The aim was to find the pressure at which the lattice parameter a of GaN (wurtzite) reached 3.178 Å, within 0.002 Å. This was determined by calculations with SCAN in VASP. The calculations were restricted to 0, 1.5, 3, 4.5 and 6 GPa, and no other settings were available.

The first run, at 0 GPa, gave 3.187 Å. The current value was too high, and because pressure usually shortens the lattice parameters, the search turned to the side this implied. At 3 GPa the result was 3.171 Å. A linear estimate put the target at approximately 1.7 GPa. The closest setting that could be used was 1.5 GPa, where the result was 3.179 Å. As this was within the tolerance, the search stopped at that point.